# What biaxial strain in its plane brings the band gap of Sc2TeSe2 (single layer) to a target value

Here the goal is a band gap of 1.15 eV for Sc2TeSe2 (single layer), within 0.02 eV, and the setting to vary is biaxial strain in its plane. All runs use PBEsol in PySCF 2.15.1. Keep in mind that calculations could only be done for 0, +1.2, +2.4 and +3.6 %.

Starting at 0 %, the result is 0.90 eV. With the first run at the end of the range already too low, the search could only move one way. Running +1.2 % gave 1.03 eV. From a linear estimate through the last two runs, the target should be near +2.3 %. The closest available setting, +2.4 %, gives 1.15 eV. With that, the target is met within tolerance and no further runs are needed.